### Finding the pressure that gives Si2Ge2SnC (P3m1) a chosen lattice parameter a

The question is what pressure brings the lattice parameter a of Si2Ge2SnC (P3m1) to 3.695 Å, give or take 0.010 Å. It is settled by PBEsol calculations in Quantum ESPRESSO. The choice is restricted to 0, 5, 10 and 15 GPa.

First run at 0 GPa: the result is 3.774 Å.

So far the result is too high. It is known that pressure usually shortens the lattice parameters. The search therefore moves to 5 GPa, which gives 3.696 Å.

This is close enough, and the search ends.